Task: which of 10 crystals that contain hydrogen has a density of 1.3 g/cm³, within 0.2 g/cm³? We calculate the density with PBE+D3(BJ) in VASP, one candidate at a time.

Each candidate has a known mean atomic mass. You find it in the following table.

| candidate | structure | mean atomic mass (u) |
|---|---|---|
| NbH2 | fluorite | 31.64 |
| MgH2 | P4_2/mnm | 8.77 |
| SiH8N2F6 | Fm-3m | 10.48 |
| HSe | P3_121 | 39.99 |
| HCBr3 | P6_3 | 50.55 |
| Ta2H | C222 | 120.97 |
| H3C2 | C2/m | 5.41 |
| ZnGaSiH | P3m1 | 41.05 |
| HBr | Cmc2_1 | 40.46 |
| H4C5 | P2_1/c | 7.12 |

Among crystals that contain hydrogen, the density is mostly higher where the mean atomic mass is higher. This is known from earlier results. We choose candidates with it in mind.

The first candidate is HSe. The calculation gives 4.7 g/cm³. Too high. We move to a lower mean atomic mass and choose MgH2, whose mean atomic mass is 8.77 u. The result is 1.5 g/cm³. This matches the target of 1.3 g/cm³. The search ends here.